This search seeks the biaxial strain in the (0001) plane at which the volume per atom of Al2O3 (R-3c) equals 8.50 Å³ within 0.03 Å³, computed with PBE in VASP 6.6.1. Calculations are available only at -2, -1, 0, +1 and +2 %.

We begin at +1 % and obtain 8.89 Å³. The current value is too high, and stretching a crystal usually gives it more volume. The search therefore moves to 0 %, with 8.75 Å³.

A linear estimate from the last two runs points to about −1.8 %. We run the nearest setting, −2 %, and obtain 8.49 Å³. This is within tolerance, and the search ends.